Finding the biaxial strain in the (001) plane at which Te5Se7 (P1) reaches a given in-plane stress

We want to find the biaxial strain in the (001) plane that brings the in-plane stress of Te5Se7 (P1) to 1.2 GPa, with a tolerance of 0.1 GPa, using PBEsol calculations in VASP 6.6.1. Runs are available only at -2, -1, +1 and +2 %, and no intermediate settings may be used.

At -1 %, the starting point, the result is -0.6 GPa. At this stage the value is too low. It is known that more stretching needs more tensile stress, and so the setting +1 % should bring the value closer to the target. The run gives 0.6 GPa.

Drawing a straight line through the last two results, we expect the target near +2.0 %. We therefore run at +2 %, the closest setting available, and obtain 1.2 GPa. The result lies within the tolerance, and the search for 1.2 GPa is complete after three runs.